### Screening crystals that contain tantalum for a given mean nearest-neighbour distance

Target: a mean nearest-neighbour distance of 2.042 Å, within 0.030 Å. Candidates: 11 crystals that contain tantalum. Each is calculated in turn with SevenNet-0 in SevenNet. The mean atomic mass of each candidate is already known:

| candidate | structure | mean atomic mass (u) |
|---|---|---|
| Hf2Ta3CrSb2 | Pm | 149.4 |
| HfTiTaRuO8 | P-1 | 53.0 |
| TaNb2SbC2S2 | Pmn2_1 | 72.1 |
| Ta8Nb2C5 | C2/m | 112.9 |
| LiTaNbAgO6 | C2 | 48.5 |
| BaTa2Al2Pb3O12 | I4mm | 68.3 |
| Li4TaAlO6 | Amm2 | 27.6 |
| LuTaSe4 | P-4m2 | 112.0 |
| Ba2ZrTaO6 | P4/mmm | 64.3 |
| TaSnPb2O6 | P4/mmm | 81.0 |
| TaBiO4 | Cmmm | 75.7 |

The choice follows a trend seen in earlier results for crystals that contain tantalum. There, a higher mean atomic mass mostly means a larger mean nearest-neighbour distance.

1. Run 1 is Ta8Nb2C5. Its mean nearest-neighbour distance comes out as 2.193 Å.
2. That is too high. So the next candidate has a lower mean atomic mass: TaSnPb2O6, with 81.0 u. It gives 2.203 Å.
3. The result for TaSnPb2O6 moved away from the target, against the rule of thumb. So the mean atomic mass is not all that counts. The search goes on. With the value above the target, a candidate with a lower mean atomic mass is needed, and Ba2ZrTaO6 (64.3 u) gives 2.249 Å.
4. The rule of thumb fails for Ba2ZrTaO6. Its result lies further from the target. Other things than the mean atomic mass matter too. Search continues. Because the last value is too high, the next candidate should have a lower mean atomic mass. LiTaNbAgO6, at 48.5 u, is chosen and yields 2.024 Å.

This is the crystal searched for. The search ends.